Which shear strain between [1-100] and [0001] brings the mean nearest-neighbour distance of Cd2TeSe (R-3m) to its target value

Our aim was to locate the shear strain between [1-100] and [0001] at which Cd2TeSe (R-3m) has a mean nearest-neighbour distance of 2.8178 Å, allowing a deviation of 0.0030 Å, and we did this through a series of PBEsol calculations in VASP. The set of settings we were able to run comprises 0, +1.5, +3 and +4.5 % and nothing else.

Our starting point was 0 %, where the calculation gave 2.8789 Å. Since the first result was too high and had come from a setting at the edge of the range, every remaining candidate lay on a single side of it. The search moved to +1.5 %, and this run gave 2.8585 Å. Following a straight line through the previous two results, we expected to meet the target at about +4.5 %. The closest available setting, +4.5 %, gave 2.8176 Å. The result matches the target of 2.8178 Å within the tolerance, and with three runs made the search was finished.